The task is to find the biaxial strain in the (001) plane at which ZnAl2O4 (spinel) has a minimum direct gap of 6.082 eV. A deviation of 0.020 eV is allowed. Each run is a calculation with HSE06@PBE, done in GPAW 26.7.0. Structure relaxation was done earlier, with r2SCAN. Calculations are available only at -2.4, -1.2, 0, +1.2 and +2.4 %.

We start at 0 %. The result is 5.996 eV. The value falls short of the target. A second point is needed to see the trend. At -2.4 % we get 6.182 eV. By a linear estimate, the target is reached at about -1.1 %. We take -1.2 %, the nearest setting. The run gives 6.090 eV. The result lies within the tolerance. We are done after three runs.